# The elastic constant C44 across crystals of space group I-42d: locating a target value

We search 9 crystals of space group I-42d for one with an elastic constant C44 of 11 GPa within 2 GPa, calculating elastic constant C44 with PBE in GPAW 26.7.0 for one candidate at a time.

Earlier calculations give the formation energy of each candidate:

| candidate | formation energy (eV/atom) |
|---|---|
| ZnSnSb2 | -0.0643 |
| SiSe2 | -0.4203 |
| LiInTe2 | -0.6371 |
| LiInS2 | -0.9617 |
| ZnSnAs2 | -0.1905 |
| BeGeAs2 | -0.1803 |
| ZnSiAs2 | -0.1939 |
| YCuS2 | -1.2229 |
| ZnGeAs2 | -0.1657 |

Earlier results for crystals of space group I-42d show that a higher formation energy mostly accompanies a higher elastic constant C44. This trend guides the choice of candidates. Starting with LiInS2, the elastic constant C44 is 26 GPa. This is above the target, so the next candidate has a lower formation energy: YCuS2, with a formation energy of -1.2229 eV/atom. It gives 12 GPa. With this result, the crystal matching the target of 11 GPa is found.